# The strain along [11-20] under uniaxial stress that gives GaP (wurtzite) a chosen minimum direct gap

This entry records a search for the strain along [11-20] under uniaxial stress at which GaP (wurtzite) attains a minimum direct gap of 1.24 eV to within 0.02 eV, using PBE in GPAW. Calculations for this entry are available only at 0, +0.8, +1.6 and +2.4 %.

Starting at 0 %, the calculation gives 1.27 eV. Too high at the extreme setting, so the next run moves inward. At +0.8 % the result is 1.19 eV. Between the neighbouring settings 0 % and +0.8 % the result passes the target of 1.24 eV, but neither of them lands within the tolerance. The best available is 0 %, which gives 1.27 eV, and a straight line drawn between the two results meets the target at about +0.30 %.